## Strain along [010] under uniaxial stress as a handle on the density of ScTaB2 (Pmn2_1)

The goal is a density of 8.59 g/cm³, within 0.01 g/cm³, for ScTaB2 (Pmn2_1). The setting to adjust is the strain along [010] under uniaxial stress, and each run uses PBEsol in VASP. For this exercise, the available settings are limited to -1.5, -0.75, 0, +0.75 and +1.5 %.

The first run, at 0 %, gives 8.67 g/cm³.
So far the result is too high, and it is known that stretching a crystal usually lowers its density. The search therefore continues with +0.75 % and obtains 8.63 g/cm³.
From a linear estimate based on the last two runs, the target lies near +1.50 %. The closest setting we can use is +1.5 %, giving 8.59 g/cm³.
Since this is within the tolerance, no further runs are needed. In total the search took three runs.